This entry looks for a formation energy of −2.4942 eV/atom, to within 0.0700 eV/atom, among 10 crystals with the cubic perovskite structure, calculating one candidate at a time with MACE-MPA-0+D3(BJ) in MACE.

The mean atomic mass of each candidate is already known and is listed below.

| candidate | mean atomic mass (u) |
|---|---|
| CsZnCl3 | 61 |
| LaScO3 | 46 |
| MgTiO3 | 24 |
| NaPbI3 | 122 |
| NaTaO3 | 50 |
| CaTiO3 | 27 |
| BaTiO3 | 47 |
| CaZrO3 | 36 |
| SrTiO3 | 37 |
| SrZrO3 | 45 |

Earlier results for crystals with the cubic perovskite structure show that those with a higher mean atomic mass mostly have a higher formation energy. This guides the choice among the candidates.

First candidate: BaTiO3, with a formation energy of −3.3141 eV/atom.

Since this falls short, a candidate with a higher mean atomic mass is chosen: CsZnCl3 (61 u), which returns −1.6713 eV/atom.

The two most recent results, joined by a straight line, point to a mean atomic mass of roughly 54 u. NaTaO3, with 50 u, is the nearest remaining candidate, and its calculation gave −2.8402 eV/atom.

Search closed without a result. The target was −2.4942 eV/atom, and from the completed runs and the search rule the mean atomic mass needed falls between 50 u and 61 u. For the candidates still untried, every mean atomic mass lies outside that range. NaTaO3's result of −2.8402 eV/atom came closest.